Target transverse strain of MgZn2CdO4 (Amm2): scan over strain along [010] under uniaxial stress

The question was at which strain along [010] under uniaxial stress the transverse strain of MgZn2CdO4 (Amm2) would come to -0.47 %, with a tolerance of 0.05 %. Calculations with PBEsol in VASP were used to answer it. Runs could be carried out only at -1.6, -0.8, +0.8 and +1.6 %.

Starting at -0.8 %, the calculation returned 0.24 %.

So far the value had been too high. It is established that a crystal that is stretched in one direction usually shrinks across it, so +0.8 % was chosen for the next run, and it gave -0.24 %.

A linear estimate from the last two runs put the target at about +1.57 %, so we ran at +1.6 %, the closest setting available. It gave -0.47 %.

The value fell within the tolerance around the target of -0.47 %, which ended the search.